Finding the share of P replaced by Sb at which GaP (zinc blende) has the desired mean nearest-neighbour distance

For GaP (zinc blende), the share of P replaced by Sb is sought at which the mean nearest-neighbour distance equals 2.417 Å to within 0.010 Å. The calculations use r2SCAN in the unnamed plane-wave code. The runs are restricted to the settings 0, 25, 50, 75 and 100 %. Intermediate values cannot be computed.

The initial run at 0 % gives a value of 2.361 Å.

Since the first run was made at an extreme setting and returned a value that was too low, the search can continue in one direction only. The next run used 50 % and gave 2.468 Å.

A straight line through the last two runs reaches the target at about 26 %. The nearest setting available is 25 %, which gives 2.417 Å.

This agrees with the target of 2.417 Å within the tolerance. The search stops.